The search covers 16 crystals that contain tin. For each candidate, VASP calculates the volume per atom with PBEsol. The target is 30.795 Å³, with a tolerance of 0.600 Å³. The following table lists the mean atomic mass of the candidates, which is already known.

| candidate | structure | mean atomic mass (u) |
|---|---|---|
| Al3Sn | Cmmm | 49.9 |
| Au2SnCO | Amm2 | 108.1 |
| SnPb2Te2Se | Cm | 144.5 |
| CdSnS2 | I4/mcm | 73.8 |
| Sr2TiSnO6 | P4/m | 43.8 |
| Ge3Sn4C | Amm2 | 88.1 |
| CdSn2TeSe2 | C2 | 105.9 |
| ZrHfGeSnO8 | Pm | 49.1 |
| HgSn3 | P6_3/mmc | 139.2 |
| BeAg2SnS4 | I-42m | 59.0 |
| Ni2AgAuPd2Sn2 | P3m1 | 109.1 |
| Cd2AgSn | F-43m | 112.8 |
| Ag2WSnO6 | R-3 | 61.4 |
| Sn2OF5 | C2/m | 43.6 |
| Ca12SiSn3O4 | Im-3m | 46.5 |
| InCu5Sn2 | Pmm2 | 83.7 |

The choice of candidates is guided by earlier results for crystals that contain tin. In these, the volume per atom is mostly larger when the mean atomic mass is higher.

The first calculation is for CdSnS2. The volume per atom is 27.814 Å³.

The value is too low. Ge3Sn4C is calculated next, because its mean atomic mass of 88.1 u is higher. The result is 25.057 Å³.

Ge3Sn4C breaks the expected tendency. Its result is further from the target than before. The mean atomic mass is therefore not the only factor. Since the value is too low, the next crystal needs a higher mean atomic mass. Cd2AgSn has a mean atomic mass of 112.8 u. Its calculated value is 21.510 Å³.

The rule of thumb fails for Cd2AgSn, whose result moved away from the target. This shows that the mean atomic mass does not explain everything. The search proceeds. Since the value is too low, the next crystal needs a higher mean atomic mass. SnPb2Te2Se has a mean atomic mass of 144.5 u. Its calculated value is 30.940 Å³.

This crystal is the one that was looked for. The search ends here.